This section identifies which of 11 crystals that contain fluorine has a band gap of 7.51 eV, within 0.30 eV. We calculated candidates one by one with PBEsol in FLEUR MaX-R8.1. Structural relaxation had been done with r2SCAN before these calculations. The table gives the mean atomic mass, known beforehand for all candidates.

| candidate | mean atomic mass (u) |
|---|---|
| Cs2SiF6 (Fm-3m) | 45.3 |
| LiF (zinc blende) | 13.0 |
| RbKCa2F6 (Fm-3m) | 31.9 |
| YOF (R-3m) | 41.3 |
| Rb2KAlF6 (Fm-3m) | 35.1 |
| HfF2 (I4/mmm) | 72.2 |
| LiAgF2 (P4/mmm) | 38.2 |
| Rb2KInF6 (Fm-3m) | 43.9 |
| Ca3PbF8 (Pm-3m) | 40.0 |
| AlF3 (ReO3 type) | 21.0 |
| ZrZnF6 (R-3) | 33.8 |

For crystals that contain fluorine, earlier results show that the band gap is mostly smaller where the mean atomic mass is higher. The search made use of this.

We began with YOF, which gives 4.92 eV. To raise the result, we chose AlF3, whose mean atomic mass is lower (21.0 u). This gives 7.68 eV. It is therefore the crystal we were looking for. The search took two runs.